Which of 14 carbon-doped crystals has a change in volume per atom of 7.6 %, within 0.4 %? We calculate the change in volume per atom candidate by candidate with PBE in GPAW 26.7.0. Earlier calculations give the distance to the site's neighbours for every candidate, as the following table shows.

```
candidate    crystal structure                                                              defect  mean distance to neighbours (Å)
NbH2                  fluorite                                           C-doped, cell of 24 atoms                            1.994
H4NF                    P6_3mc                                           C-doped, cell of 36 atoms                            1.232
Al5AsP4                    R3m                                           C-doped, cell of 30 atoms                            2.017
Ga4InAs5                   R3m                                           C-doped, cell of 30 atoms                            2.160
Si                     diamond                                           C-doped, cell of 54 atoms                            2.045
Ga3BAs4                  P-43m                                           C-doped, cell of 32 atoms                            1.613
Si3Ge4Sn                  Amm2                                           C-doped, cell of 32 atoms                            2.107
Si3Ge3N8                  Imm2                                           C-doped, cell of 28 atoms                            1.958
Al4InAs2P3                 R3m                                           C-doped, cell of 30 atoms                            2.036
Al4AsP3                  P-4m2  C-doped, +1.5% biaxial strain in the (001) plane, cell of 32 atoms                            2.036
Al3Ga2InAs6                 Cm                                           C-doped, cell of 24 atoms                            2.117
GeS                        R3m   C-doped, −3% biaxial strain in the (0001) plane, cell of 32 atoms                            1.745
Al8As5P3                    Cm                                           C-doped, cell of 32 atoms                            2.027
Si5Ge6Sn                    Pm                                           C-doped, cell of 24 atoms                            2.073
```

Among carbon-doped crystals, a larger distance to the site's neighbours has mostly gone together with a smaller change in volume per atom in earlier results, and the search makes use of this.

Candidate one is C-doped Si, which yields −2.2 %. To raise the result, we pick C-doped H4NF, whose distance to the site's neighbours is smaller at 1.232 Å. The calculation gives 7.4 %. The value meets the target of 7.6 % within the tolerance, so this crystal is the one we want.